Problem: at which strain along [001] under uniaxial stress does the volume per atom of ScTaPb2O6 (Amm2) reach 13.71 Å³, within 0.01 Å³? Calculations with r2SCAN+rVV10 in the unnamed plane-wave code answer this. Runs can be carried out at -1, -0.5, 0, +0.5 and +1 % and at no other setting.

First run: 0 %, result 13.63 Å³.

The current result is too low. It is known that stretching a crystal usually gives it more volume. The search therefore moves to +1 %, which yields 13.71 Å³. The result lies within the tolerance, and the search stops here, after two runs.